Search among crystals that contain oxygen for a chosen band gap

We searched 16 crystals that contain oxygen for one with a band gap of 4.869 eV, to within 0.200 eV. Candidates were calculated one after the other with PBE in CP2K 2026.2.

For each candidate, the mean nearest-neighbour distance is already known from earlier calculations, as listed below.

| candidate | mean nearest-neighbour distance (Å) |
|---|---|
| Ca2NbBiO6 (I4/m) | 2.129 |
| Hf5CO4 (R-3m) | 2.254 |
| Na3BiO4 (Cmmm) | 2.267 |
| HfZn2GeO6 (R3) | 1.962 |
| Si2SnCO8 (Immm) | 1.697 |
| ZrHfTi2O8 (P-1) | 1.987 |
| NaLaSn2O6 (Amm2) | 2.171 |
| ZrSiGe2O8 (P3) | 1.719 |
| Ca2SnPbO6 (I4/m) | 2.180 |
| Na2SrV4O12 (P4/nbm) | 1.830 |
| HfSiO4 (P2_1) | 1.682 |
| Ce3HfO8 (Pm-3m) | 2.272 |
| Y2CO (R-3m) | 2.473 |
| BaMgTi2O6 (R3m) | 1.970 |
| Rb2Y2S3O (Pm) | 2.697 |
| KLaMgMoO6 (F-43m) | 2.117 |

The choice is guided by earlier results for crystals that contain oxygen: those with a larger mean nearest-neighbour distance mostly have a smaller band gap.

We started with Ca2SnPbO6, which gives 0.605 eV.

This is too low, so the next candidate should have a smaller mean nearest-neighbour distance. We chose HfSiO4, with a mean nearest-neighbour distance of 1.682 Å, which gives 4.982 eV.

With this result, the crystal is identified after two runs.